We are looking for a crystal with a density of states near the Fermi level of 0.60 states/eV per atom, within 0.02 states/eV per atom, among 11 crystals of space group Immm that contain molybdenum. The density of states near the Fermi level of each candidate is calculated with PBEsol in Quantum ESPRESSO 7.5, one by one.

The mean atomic mass of every candidate is already known:

```
candidate	mean atomic mass (u)
Pt2Mo	162.0
MoB4	27.8
Ti2MoN3	39.0
Ti3Mo2N5	40.6
Co2MoB4	36.7
WMo2Si6	60.5
Fe2MoB4	35.8
Zr2MoN3	53.4
Ni2Mo	71.1
Ru2MoB4	48.8
WMo3	117.9
```

The choice is guided by a pattern seen earlier in crystals of space group Immm that contain molybdenum. Those whose mean atomic mass is higher mostly have a higher density of states near the Fermi level.

First up is MoB4, and its density of states near the Fermi level is 0.08 states/eV per atom.

The result is below the target, so we turn to a crystal with a higher mean atomic mass, namely WMo3 (117.9 u), which gives 0.56 states/eV per atom.

That falls short of the target, which points to a higher mean atomic mass. The choice is Pt2Mo, with a mean atomic mass of 162.0 u, and it comes out at 0.60 states/eV per atom.

That settles it: this crystal is the one we were after.